## Setting the maximum atomic spin moment of FeNiB (Ima2) by adjustment of the pressure

At what pressure does the maximum atomic spin moment of FeNiB (Ima2) come to 1.580 μB, within a tolerance of 0.010 μB? This is settled by calculations at the LDA level in VASP 6.6.1. The crystal structures had previously been relaxed with PBEsol. Calculations are, however, available only at 0, 4, 8 and 16 GPa, so the answer must be drawn from these settings alone.

Starting at 4 GPa, one obtains 1.524 μB. To learn how the value responds, a second calculation is carried out at 8 GPa, the first having come out too low. It yields 1.474 μB. A linear estimate from the last two points places the target near -0.5 GPa, so the next run is at 0 GPa, the closest setting available. It gives 1.580 μB. This agrees with the target of 1.580 μB to within the tolerance, and the search ends after three runs.

The table that follows sets out all of these runs in the sequence in which they were performed.

| pressure (GPa) | max. spin moment of an atom (μB) |
|---|---|
| 4 | 1.524 |
| 8 | 1.474 |
| 0 | 1.580 |